# Share of Ni replaced by Pt required for a given density of ScNi (CsCl type)

This search looks for the share of Ni replaced by Pt that gives ScNi (CsCl type) a density of 11.5 g/cm³, allowing 0.3 g/cm³. All runs are done in VASP with PBEsol. The settings at which a run can be performed are 0, 33.3, 66.7 and 100 %, and no intermediate values are available.

The search starts at 33.3 %, which gives 7.7 g/cm³. Since the value is too low and its dependence on the setting is not yet known, a second run is made at 100 %. It gives 11.5 g/cm³. This meets the target of 11.5 g/cm³ within the tolerance, and the search is complete after two runs.